The strain along [11-20] under uniaxial stress at which AlP (wurtzite) reaches a given band gap

This part of the data set asks at which strain along [11-20] under uniaxial stress the band gap of AlP (wurtzite) reaches 1.70 eV, within 0.02 eV. The answer comes from calculations with LDA in CP2K 2026.2. Calculations exist at 0, +1, +2 and +3 %. Settings in between were not run.

A first run is made at 0 %. It gives 1.85 eV.

The search started at one end of the available settings. That first value is too high, so the remaining candidates all lie on one side, and +1 % comes next. Its result is 1.70 eV.

This is within the tolerance, and the search ends after two runs.